### A search for effective hole mass among crystals of four elements

Which of 11 crystals of four elements has an effective hole mass of 0.64 mₑ, within 0.04 mₑ? The effective hole mass is calculated with PBE+D3(BJ) in VASP 6.6.1, one candidate at a time. From previous calculations, the band gap of every candidate is known. The table lists them.

| candidate | structure | band gap (eV) |
|---|---|---|
| W3MoTe4Se4 | Pmm2 | 0.69 |
| ZrSn3SeS7 | P3m1 | 0.37 |
| Sr3Ga2Cl2O5 | I4/mmm | 1.74 |
| AlB3P2N2 | Pmm2 | 0.56 |
| MgPbSeS | P3m1 | 0.38 |
| WMoTeSe3 | Pmn2_1 | 0.70 |
| InBi2SbS6 | R3m | 0.63 |
| AlB5P3N3 | C2 | 1.17 |
| ZrSn4Se2S8 | P3m1 | 0.53 |
| HfSn3Se6S2 | P3m1 | 0.56 |
| Al4Ga2Sb3As3 | Pm | 0.44 |

The choice is guided by a trend seen earlier for crystals of four elements: those with a larger band gap tend to have a larger effective hole mass. The search opens with ZrSn4Se2S8, and the result is 0.58 mₑ. Below target. Next is HfSn3Se6S2, chosen for its larger band gap (0.56 eV), and it gives 0.54 mₑ. Here the rule of thumb fails: HfSn3Se6S2 lands further from the target. Band gap is clearly only part of the picture. The search continues. Since the value falls short, we turn to InBi2SbS6, with a larger band gap of 0.63 eV. The result is 0.63 mₑ. So InBi2SbS6 is the match, at 0.63 mₑ, found after three runs.